Runs with SCAN in VASP determine the shear strain between [11-20] and [1-100] at which Ti (hcp) has a Fermi velocity of 3.066 ×10⁵ m/s, within 0.006 ×10⁵ m/s. Runs are possible at 0, +1.5, +3 and +4.5 % only.

A first run at 0 % returns 3.087 ×10⁵ m/s.
The first result, from a setting at the end of the range, lies above the target. The remaining settings all lie on one side, and the search picks +3 % from them. This run returns 3.030 ×10⁵ m/s.
The last two runs, joined by a straight line, point to about +1.1 %. The search takes +1.5 %, the nearest available, and obtains 3.070 ×10⁵ m/s.
With this result inside the tolerance, the search concludes after three runs.

The table that follows collects the runs described above in chronological order.

| strain (%) | mean Fermi velocity (×10⁵ m/s) |
|---|---|
| 0 | 3.087 |
| 3 | 3.030 |
| 1.5 | 3.070 |